### Finding the share of Cd replaced by Mg at which CdS (zinc blende) has the desired band gap

This search concerns CdS (zinc blende): which share of Cd replaced by Mg brings its band gap to 5.12 eV, within 0.10 eV? Each run is a calculation with PBEsol0 in VASP. Only the settings 0, 25, 50, 75 and 100 % are available for runs.

The first run, at 25 %, gives 3.26 eV. Since the result lies below the target and the direction is not yet known, a second run is made at 75 %, giving 4.41 eV. The change was in the right direction but too small. A run further on, at 100 %, gives 5.16 eV. Since this is within the tolerance, the search is closed, having taken three runs in total. An interpolation between the runs places the exact target of 5.12 eV at about 98.7 %.